## Determination of the number of layers at which GaS (P-6m2) attains a prescribed electron affinity

The aim is to find the number of layers that brings the electron affinity of GaS (P-6m2) to 3.941 eV, within 0.005 eV. This is done by a sequence of calculations with PBE+D4 in VASP 6.6.1. All calculations were performed on structures that had been relaxed with PBE+D3(BJ) beforehand. The settings open to calculation are restricted to 1, 2, 3 and 4 layers.

The first run, at 1 layer, gives 3.724 eV.

A value that is too low was obtained in the first run, which used the end point of the range of settings. The remaining settings all lie on one side of it, and 3 layers is taken next. It gives 3.940 eV. This value lies within the tolerance of the target, so the search is concluded after two runs.